### The maximum instantaneous d-shell moment of crystals that contain oxygen and the choice of a crystal

Which of 13 crystals that contain oxygen reaches a maximum instantaneous d-shell moment of 2.29 μB, within 0.05 μB? Each candidate is calculated in turn with PBEsol+DMFT in w2dynamics. Before these calculations, the structures were relaxed with r2SCAN. The calculations assume a paramagnet at 600 K. The maximum lasting d-shell moment of each candidate, known from earlier calculations, is listed below.

| candidate | max. lasting moment of a d shell (μB) |
|---|---|
| Ca2Co2O5 (P4/mmm) | 2.0 |
| CaFeBrO2 (C2/m) | 4.7 |
| IrRu3O8 (Immm) | 1.0 |
| TaNbH2O6 (R3) | 0.0 |
| CaNbO3 (R-3c) | 0.2 |
| SrNiO3 (P6_3/mmc) | 0.0 |
| Co3CuPd4O8 (R-3m) | 1.8 |
| NiBiO3 (R3m) | 0.6 |
| RuSiO4 (Cmmm) | 0.9 |
| ZnCuO2 (P4/mmm) | 0.9 |
| NbO2 (fluorite) | 0.9 |
| Sr3Ni2O5 (Immm) | 1.8 |
| ZrHf2TiO2 (C2/m) | 0.1 |

Earlier results for crystals that contain oxygen show that those with a larger maximum lasting d-shell moment mostly have a larger maximum instantaneous d-shell moment. The choice of candidate follows this rule. For SrNiO3, the first candidate, the maximum instantaneous d-shell moment comes out as 1.18 μB. Since the result is too low, Co3CuPd4O8 is taken next, with its larger maximum lasting d-shell moment of 1.8 μB. It gives 1.82 μB. The result is too low, which points to a larger maximum lasting d-shell moment. The next candidate is therefore Ca2Co2O5, with a maximum lasting d-shell moment of 2.0 μB, and it gives 2.32 μB. This crystal is therefore the one sought, found after three runs.